**Matching a wanted density within crystals of space group R3m that contain phosphorus**

Which of these 11 crystals of space group R3m that contain phosphorus comes to a density of 5.99 g/cm³, within 0.10 g/cm³? Each is calculated in turn with PBE using VASP 6.6.1. Each candidate's mean atomic mass is already available, as listed here.

```
candidate	mean atomic mass (u)
Ga5As4P	67.93
In5P4N	71.20
In5As4P	90.48
CdSnBiP	117.77
Al5As4P	46.56
In2BiP	117.40
In5SbAs2P2	90.77
GaIn4As3P2	81.57
Al4SbAsP2	45.82
VWPC	69.44
AlSbPN	48.43
```

Earlier results for crystals of space group R3m that contain phosphorus show that those with a higher mean atomic mass mostly have a higher density. This guides the choice among the candidates. First comes Al4SbAsP2, whose density is 3.21 g/cm³. Too low. The next candidate should have a higher mean atomic mass, so we take In5SbAs2P2 (90.77 u). Its result is 5.09 g/cm³. A straight line through the last two results puts the target at a mean atomic mass of about 112.29 u. Of the remaining candidates, In2BiP comes nearest, with 117.40 u, and it gives 5.93 g/cm³. The search stops here, since this crystal meets the requirement. It took three runs.